Among 14 crystals that contain aluminium, we look for a minimum direct gap of 3.323 eV, within 0.100 eV. One candidate at a time, PBEsol calculations in GPAW give the minimum direct gap. Earlier calculations give the mean nearest-neighbour distance for every candidate, as the following table shows.

```json
[
  {"candidate": "LiAlS2 (P3m1)", "mean nearest-neighbour distance (Å)": 2.23},
  {"candidate": "AlIn2As2P (P3m1)", "mean nearest-neighbour distance (Å)": 2.51},
  {"candidate": "RbAlO2 (Fd-3m)", "mean nearest-neighbour distance (Å)": 2.15},
  {"candidate": "Al4SbAs2P (I-42m)", "mean nearest-neighbour distance (Å)": 2.44},
  {"candidate": "AlGa5As6 (Cm)", "mean nearest-neighbour distance (Å)": 2.46},
  {"candidate": "TaAlO4 (P2/c)", "mean nearest-neighbour distance (Å)": 1.91},
  {"candidate": "Cs2AlGaS4 (C2)", "mean nearest-neighbour distance (Å)": 2.61},
  {"candidate": "YScAl2O6 (Fm-3m)", "mean nearest-neighbour distance (Å)": 1.98},
  {"candidate": "YAlO3 (cubic perovskite)", "mean nearest-neighbour distance (Å)": 1.99},
  {"candidate": "Al3InAs4 (P-43m)", "mean nearest-neighbour distance (Å)": 2.49},
  {"candidate": "Al3SbAs2 (I-4m2)", "mean nearest-neighbour distance (Å)": 2.51},
  {"candidate": "AlPO4 (P3_121)", "mean nearest-neighbour distance (Å)": 1.58},
  {"candidate": "ZnAl2SnN4 (Pm)", "mean nearest-neighbour distance (Å)": 1.92},
  {"candidate": "Al2GaInSb4 (Pm)", "mean nearest-neighbour distance (Å)": 2.67}
]
```

For crystals that contain aluminium, earlier results link a larger mean nearest-neighbour distance to a smaller minimum direct gap in most cases, and we pick candidates accordingly.

The first candidate is Al2GaInSb4, and its minimum direct gap comes out as 0.216 eV.

This is too low, so we move to a crystal with a smaller mean nearest-neighbour distance: YAlO3, with 1.99 Å. It gives 3.386 eV.

The search therefore ends with this crystal as the one we are looking for.